### Screening crystals that contain lanthanum by formation energy

Target: formation energy of −3.7412 eV/atom ± 0.1000 eV/atom among 13 crystals that contain lanthanum. Candidates are calculated one by one with r2SCAN+rVV10 in the unnamed code. The table lists the volume per atom of each candidate, taken from earlier calculations.

| candidate | structure | volume per atom (Å³) |
|---|---|---|
| LaZnPO | P4/nmm | 17.874 |
| LaBiTe2O | P4/nmm | 29.035 |
| LaNbAlPbO6 | P4/nmm | 12.120 |
| LaAlO3 | cubic perovskite | 10.780 |
| LaTa2AlS8 | Cm | 23.421 |
| La2Ni2Sn | P4/mbm | 22.081 |
| La3ScO6 | Cm | 15.551 |
| Ba2LaNbO6 | C2/m | 16.022 |
| La2ZrPbO6 | R-3 | 16.112 |
| LaNiBi | half-Heusler | 24.747 |
| LaGaBi2O6 | R3 | 14.578 |
| LaYI2O2 | Imma | 25.072 |
| LaIr3Pb2 | P6/mmm | 21.001 |

In earlier results for crystals that contain lanthanum, volume per atom and formation energy mostly rise together: a larger volume per atom goes with a higher formation energy. The next candidate is chosen on that basis.

LaTa2AlS8 is calculated first and gives −1.3515 eV/atom. Too high, so a crystal with a smaller volume per atom is next: LaNbAlPbO6 (volume per atom 12.120 Å³). It gives −2.8864 eV/atom. Above target. Next is LaAlO3, with a smaller volume per atom of 10.780 Å³: −3.6953 eV/atom. This crystal meets the target within the tolerance. The search stops here.